The aim of this series of runs is to find the strain along [001] under uniaxial stress at which the density of Hf3NbO8 (Cmmm) reaches 9.894 g/cm³, within 0.005 g/cm³. Each run is a PBEsol calculation in the unnamed code. Calculations in this data set can be run only at -2, -1, 0, +1 and +2 %, and no intermediate settings are available.

A first calculation at 0 % returns 9.916 g/cm³. The result up to here was too high. Given that stretching a crystal usually lowers its density, the appropriate next setting was +2 %, and it gave 9.863 g/cm³. A linear estimate from the last two runs places the target near +0.8 %, so the next run is made at the nearest available setting, +1 %. It yields 9.891 g/cm³. This is within the tolerance of the target, so the search ended here after three runs.